**Finding the biaxial strain in the (100) plane that gives ZrHfTiSiO8 (P2) a chosen strain normal to the plane**

The question here is at which biaxial strain in the (100) plane the strain normal to the plane of ZrHfTiSiO8 (P2) reaches 2.20 %, to within 0.20 %. We answer it with r2SCAN calculations in VASP 6.6.1. The runs are restricted to -2, -1, +1 and +2 %. No other settings can be used.

Starting at +1 %, the result is -1.14 %.

The value so far is too low. Since a crystal that is stretched in a plane usually gets thinner across it, the next run moves to -2 %, which gives 2.28 %.

The result lies within the tolerance, which ends the search after two runs.